**Picking out one of the films that contain carbon by its minimum direct gap**

We're looking among 9 films that contain carbon for one with a minimum direct gap of 1.6 eV, to within 0.1 eV. We work through them one by one, using PBE in VASP. From earlier calculations we already know the mean nearest-neighbour distance for every candidate. The table lists them.

```
candidate,crystal structure,film,mean nearest-neighbour distance (Å)
Si2CN4(100),Aea2,11.1 Å,1.487
Si2GeSnC2(010),Cm,7.0 Å,1.979
CaCN2(11-20),R-3m,3.7 Å,1.502
MgC2(001),I4/mmm,11.3 Å,1.571
TiSiC2(11-20),P3m1,9.7 Å,1.889
LiBC(11-20),P6_3/mmc,5.5 Å,1.708
Na4ZrCO6(100),C2,9.3 Å,1.825
HfTiSi2C4(11-20),P3m1,8.1 Å,1.907
In2TeC(11-20),R3m,6.0 Å,2.360
```

So to pick the next candidate, we lean on what earlier results show for films that contain carbon: those with a larger mean nearest-neighbour distance mostly have a smaller minimum direct gap.

The first candidate is Si2GeSnC2(010), which gives 0.5 eV. Since the result is below the target, we pick LiBC(11-20) with its smaller mean nearest-neighbour distance of 1.708 Å. That gives 0.8 eV. Too low. Next is MgC2(001), whose mean nearest-neighbour distance is smaller at 1.571 Å, and it gives 2.6 eV. Think of it as a window on mean nearest-neighbour distance, from 1.571 Å up to 1.708 Å. The results so far, together with the rule behind the search, say the crystal for 1.6 eV belongs in there. No candidate we still have untried is inside the window. LiBC(11-20) is the closest, with 0.8 eV.